## Finding the biaxial strain in the (001) plane that gives Zn3CdO4 (Amm2) the strain normal to the plane we want

You wanted to know at which biaxial strain in the (001) plane Zn3CdO4 (Amm2) has a strain normal to the plane of 1.4 %, to within 0.2 %. I ran PET-OMAD-S in UPET at several settings to find out. Keep in mind that the calculations can only be done at -1, -0.5, +0.5 and +1 %.

The run at +0.5 % came first, with −0.8 %. With the current value too low, and given that a crystal that is stretched in a plane usually gets thinner across it, the sensible next step was −0.5 %. It produced 0.8 %.

A straight line through the last two runs reaches the target at about −0.87 %. The nearest setting available is −1 %, which gave 1.5 %. Since that falls inside the tolerance, no further runs were needed. In total it took three runs.